### The biaxial strain in the (001) plane that gives Zn3P2 (P4_2/nmc) a chosen volume per atom

Calculations with PBEsol, run in GPAW 26.7.0, were used to find the biaxial strain in the (001) plane that brings the volume per atom of Zn3P2 (P4_2/nmc) to 17.677 Å³, allowing a deviation of 0.020 Å³. Calculations for this entry are available only at -1, 0, +1 and +2 %.

The first run, at 0 %, gives 17.864 Å³. Given that stretching a crystal usually gives it more volume, a result that is too high calls for a move toward -1 %. The run there gives 17.690 Å³. The result lies within the allowed deviation from the target, so the search ends after two runs.